### A worked example: share of Fe replaced by Al and the formation energy of Fe2O3 (R-3c)

Our question: at what share of Fe replaced by Al does the formation energy of Fe2O3 (R-3c) reach −1.539 eV/atom, within 0.090 eV/atom? We answer it with PBE calculations in GPAW. The answer must come from the settings we can actually run. Those are 0, 25, 50, 75 and 100 %, and only those.

Run one, at 50 %, gives −1.987 eV/atom.

The value is below the target. With a single point we cannot yet see the direction. We try 25 %. The result is −1.563 eV/atom. This is close enough to the target of −1.539 eV/atom. We stop here.